## Search for a given mean nearest-neighbour distance among crystals that contain germanium

The question addressed here is which of 12 crystals that contain germanium has a mean nearest-neighbour distance of 2.9266 Å, within 0.0500 Å. The mean nearest-neighbour distance is calculated for one candidate at a time with LDA in CP2K.

The following table lists the candidates together with their mean atomic mass, which is already known.

```
candidate	structure	mean atomic mass (u)
SiGe	wurtzite	50
Si4GeC3	P6_3mc	28
YCo2Ge2	I4/mmm	70
HgGeSb2Te5	P3m1	128
GeO2	rutile	35
Ca2Ge	antifluorite	51
GeC	Iba2	42
Mg2SiGeN4	Pc	26
Sc2GeSb2Te7	P3m1	108
GeBi2Sb2Te7	P3m1	136
GeSb2Te4	R3m	118
Ge2SnC3	P3m1	50
```

The choice of candidates rests on earlier findings for crystals that contain germanium, according to which their mean atomic masses and mean nearest-neighbour distances mostly increase together.

For YCo2Ge2, the first candidate, the mean nearest-neighbour distance is found to be 2.4251 Å. The value lies below the target. The next candidate is therefore GeSb2Te4, with a higher mean atomic mass of 118 u, and its calculation yields 2.9575 Å. This crystal thus satisfies the condition of the search, which ends here.